At which strain along [100] under uniaxial stress does the volume per atom of TaW3Te3Se5 (Pm) reach 21.97 Å³, to within 0.02 Å³? We answer this with PBE+D3(BJ) calculations in VASP 6.6.1. Runs are possible only at the following settings: -1.5, -0.75, 0 and +0.75 %.

The search begins with a run at 0 %, which gives 21.87 Å³. The current result is too low. We know that stretching a crystal usually gives it more volume, so we move to +0.75 %, and the value there is 21.98 Å³. That is within the tolerance, which ends the search after two runs. Between the runs, exactly 21.97 Å³ is reached at about +0.682 %, by interpolation.